We search 17 crystals that contain boron for a minimum direct gap of 0.768 eV, allowing 0.100 eV. The candidates are calculated one after another with LDA (VWN), using FLEUR. These calculations use structures that had already been relaxed with r2SCAN. We already know the mean atomic mass of each candidate. The values are these:

```
candidate    structure  mean atomic mass (u)
BP                R-3m                    21
NbBO4         I4_1/amd                    28
B2AsP            P-4m2                    32
AlBN2             P3m1                    16
BSbO4         I4_1/amd                    33
B2SbP            P-4m2                    44
BP         zinc blende                    21
GaBN2              R3m                    27
B4PN3               Pm                    15
GaBAs2           P-4m2                    58
B3Sb2As           P3m1                    58
B2PN             P-4m2                    17
GaBP2             P3m1                    36
BAs               R-3m                    43
Ga2BSbAs2         P3m1                    70
AlBP2             P3m1                    25
Al2BAs3           P3m1                    48
```

In crystals that contain boron, as earlier results show, the minimum direct gap is mostly smaller where the mean atomic mass is higher. This points to which candidate to take.

First, B4PN3 is calculated. The result is 1.678 eV. To bring the value down, we pick a crystal whose mean atomic mass is higher: GaBN2, at 27 u. The result is 3.396 eV. With GaBN2, the value moved away from the target instead of towards it. This shows that the mean atomic mass does not settle the matter alone, and the search continues. Since the value is too high, we choose GaBAs2, whose mean atomic mass is higher, at 58 u. Its result is 0.630 eV. This is too low, so the next candidate should have a lower mean atomic mass: Al2BAs3, with 48 u. It gives 0.433 eV. The result for Al2BAs3 moved away from the target, against the rule of thumb, so the mean atomic mass is not all that counts. The search continues. To bring the value up, we pick a crystal whose mean atomic mass is lower: B2SbP, at 44 u. The result is 0.720 eV. Since this result lies within the tolerance, this crystal is the one sought.